This search looks for the biaxial strain in the (001) plane that brings the mean nearest-neighbour distance of GaAlN2 (P-4m2) to 1.905 Å within 0.001 Å, using UPET 0.3.1 with PET-MAD-S 1.6. Only the following settings are available for runs: -1, -0.5, 0, +0.5 and +1 %.

To begin, we calculate at 0 %. The result is 1.907 Å. So far the value is too high, and stretching a crystal usually moves its atoms apart. That points to -0.5 % as the next setting, and it gives 1.904 Å. That meets the target: at -0.5 %, the value is 1.904 Å. The search took two runs. An interpolation between the calculated points puts exactly 1.905 Å at around -0.333 %.